Question: at which biaxial strain in the (11-20) plane does Ge3TeSeS (P3m1) reach a volume per atom of 23.90 Å³, to within 0.04 Å³? The answer comes from PET-OMat-S calculations run in UPET. We only have calculations at -2.25, -1.5, -0.75 and 0 %, so those are the settings to choose from.

The first run, at 0 %, gives 24.45 Å³.
So far the result is too high. We know that stretching a crystal usually gives it more volume, so the search moves to -1.5 %. That run gives 23.92 Å³.
That counts as a match for the target, and the search ends here after two runs.